Objective: find the strain along [0001] under uniaxial stress at which the band gap of ScGaO3 (P6_3/mmc) reaches 3.558 eV, within 0.007 eV. Method: r2SCAN calculations in VASP. The geometries used here come from an earlier relaxation with PBEsol. The set of permitted settings is -2, -1, 0, +1 and +2 %. Runs outside this set are not possible.

Run 1 at 0 %: 3.507 eV. The value is too low, and the direction of change is not yet known. A second run at +2 % gives 3.425 eV. A straight line through the last two runs reaches the target at about -1.2 %. The nearest available setting is -1 %, which gives 3.543 eV. Correct direction, insufficient step. Next: -2 %. Result: 3.577 eV. The results for the adjacent settings -2 % and -1 % enclose 3.558 eV, yet each lies outside the tolerance. The closest result belongs to -1 % and amounts to 3.543 eV. Joining the two results by a straight line gives an estimate of about -1.4 % for the target.